## Finding the biaxial strain in the (001) plane that gives a target density for Ti3MoSi4 (Pm)

The aim is the biaxial strain in the (001) plane at which Ti3MoSi4 (Pm) has a density of 5.06 g/cm³ (tolerance 0.01 g/cm³). Runs were done with SevenNet-l3i5 in SevenNet 0.13.0. The setting can only take the values -4.5, -3, -1.5 and 0 %.

I began at 0 % and got 4.96 g/cm³. The value so far is too low. Since stretching a crystal usually lowers its density, the next setting to try is -3 %, which gives 5.06 g/cm³. This meets the target within the tolerance. Total: two runs.